Using CP2K 2026.2 with LDA, we go through 9 crystals of two elements, one at a time, to find a transverse speed of sound of 2.25 km/s within 0.10 km/s.

The candidates and their mean atomic mass, which is known in advance, are as follows.

| candidate | structure | mean atomic mass (u) |
|---|---|---|
| Si5C | P3m1 | 25.41 |
| CaB6 | Pm-3m | 14.99 |
| SiS2 | P3_221 | 30.74 |
| InN | rock salt | 64.41 |
| MgS | rock salt | 28.18 |
| Si5Sn | I-4m2 | 43.19 |
| GeTe | R3m | 100.11 |
| In2Te5 | I4/m | 123.95 |
| Si3Sn | R-3m | 50.74 |

We let earlier results for crystals of two elements guide the choice. In those, the ones with a higher mean atomic mass mostly have a lower transverse speed of sound. We start with Si5C, whose transverse speed of sound comes out as 4.95 km/s. Too high. We move to In2Te5, whose mean atomic mass is higher at 123.95 u, and get 1.62 km/s. A linear estimate from the last two results points to a mean atomic mass near 105.31 u. Among those left, GeTe is closest with 100.11 u, and its result is 2.31 km/s. That lies close enough to 2.25 km/s, so this is the crystal the search was meant to find.